Log: mean nearest-neighbour distance of MgZnO2 (R3m) as a function of pressure

Using rigid-ion Morse in LAMMPS 22 Jul 2025, I vary the pressure until the mean nearest-neighbour distance of MgZnO2 (R3m) is 1.955 Å to within 0.002 Å. I can only run the calculations at 0, 3, 6 and 12 GPa.

I started at 0 GPa and got 1.968 Å.

Result is too high. From physics, pressure usually brings the atoms closer together. Next I ran 3 GPa, and it gave 1.955 Å.

That matches 1.955 Å within tolerance. Done.